At which share of O replaced by S does the volume per atom of YCd4SbO4 (P4/mmm) reach 21.85 Å³? A deviation of 0.30 Å³ is allowed. The runs use PBE in the unnamed plane-wave code. The settings at which a calculation may be performed are restricted to 0, 25, 50, 75 and 100 %.

A first calculation at 75 % gives 23.77 Å³.

The value is too high. With one run, the direction is open. A second run at 100 % yields 25.30 Å³.

Draw a straight line through the last two results. It meets the target near 44 %. The closest setting is 50 %, which gives 21.84 Å³.

This result is within the tolerance. In total the search used three runs.